Search over pressure for a set density in Au3PtSn2Bi2 (P3m1)

This entry looks for the pressure at which Au3PtSn2Bi2 (P3m1) has a density of 12.262 g/cm³, within 0.010 g/cm³. The runs use PBE in VASP 6.6.1. The settings that can be computed are 0, 0.5, 1 and 2 GPa.

The search starts at 2 GPa. The result there is 12.475 g/cm³.

So far the result is too high. Since pressure raises the density, the search moves to 1 GPa. The value there is 12.332 g/cm³.

A linear estimate from the last two runs puts the target near 0.51 GPa. The run is made at 0.5 GPa, the closest available setting. The result is 12.258 g/cm³.

This lies close enough to the target of 12.262 g/cm³. The search stops after three runs.

Runs, in the order performed:

```
pressure (GPa)  density (g/cm³)
2                        12.475
1                        12.332
0.5                      12.258
```